# Selection of indium-doped crystals by substitution energy

The target is a substitution energy of 2.004 eV, with a tolerance of 0.200 eV. The candidates are 14 indium-doped crystals. The substitution energy comes from PET-OMAD-S+D3(BJ) calculations in UPET, one crystal at a time.

The changes in volume per atom of the candidates come from earlier calculations. They are as follows.

| candidate | crystal structure | defect | change in volume (%) |
|---|---|---|---|
| ZnCd3Se4 | P-43m | In-doped, cell of 32 atoms | 2.04 |
| Zn3Cd2Se4S | R3m | In-doped, cell of 40 atoms | 0.35 |
| GaAgTe2 | I-42d | In-doped, cell of 32 atoms | 1.26 |
| SiC | P6_3mc | In-doped, cell of 48 atoms | 2.07 |
| GeSn3O8 | Cmmm | In-doped, cell of 24 atoms | 1.23 |
| ZnCu2GeS4 | I-42m | In-doped, cell of 40 atoms | 1.24 |
| Ru4Si3Ge | R3 | In-doped, cell of 32 atoms | 1.47 |
| Si7Ge2C3 | Cm | In-doped, cell of 36 atoms | 0.47 |
| TiO2 | P4_2/mnm | In-doped, +1.2% biaxial strain in the (001) plane, cell of 24 atoms | 1.99 |
| Al2GaN3 | P3m1 | In-doped, cell of 48 atoms | 1.46 |
| AlP | zinc blende | In-doped, cell of 32 atoms | 1.27 |
| Sc2CdO4 | R3m | In-doped, cell of 28 atoms | −0.28 |
| Mg5ZnO6 | C2/m | In-doped, cell of 24 atoms | 4.73 |
| Hg2TeSe | R3m | In-doped, cell of 28 atoms | 0.35 |

Earlier results for indium-doped crystals show that a larger change in volume per atom mostly goes with a higher substitution energy. This guides the choice of candidates.

1. The first run is for In-doped Si7Ge2C3. Its substitution energy is 1.241 eV.
2. Too low. In-doped GeSn3O8 is chosen next for its larger change in volume per atom of 1.23 %. The result is 2.073 eV.

This crystal is the match. The search took two runs.